Given 13 crystals that contain scandium, we look for one whose density equals 2.314 g/cm³ within 0.200 g/cm³, calculating candidates one by one with PET-MAD-S 1.6 in UPET. The table lists the known mean atomic mass of every candidate.

```
candidate	mean atomic mass (u)
Li3ScCl4F2 (I4/mmm)	25
Sc2InN3 (P3m1)	41
NaScAl4 (Pm)	29
ScInN2 (I4_1/amd)	47
Sc4N3F3 (C2)	28
K3ScCl4F2 (I4/mmm)	34
K2ScBO4 (F-43m)	25
ScZn2CuS4 (I-42m)	46
Rb2KScH6 (Fm-3m)	26
Sc2AlGaSiO8 (Cm)	26
ScAuSn2O6 (Pmm2)	58
Sc3AlN4 (Cmmm)	27
YSc2InAs4 (I4/mmm)	74
```

The choice is guided by a trend seen in earlier results for crystals that contain scandium: a higher mean atomic mass mostly comes with a higher density.

The first run concerns Sc2InN3 and gives 4.593 g/cm³. This result is too high. A crystal with a lower mean atomic mass is tried next. That is Li3ScCl4F2, with a mean atomic mass of 25 u. It gives 1.623 g/cm³. The line through the two most recent results reaches the target near a mean atomic mass of 29 u. We take NaScAl4 (29 u) and obtain 2.513 g/cm³. This crystal is the one sought, and the search ends.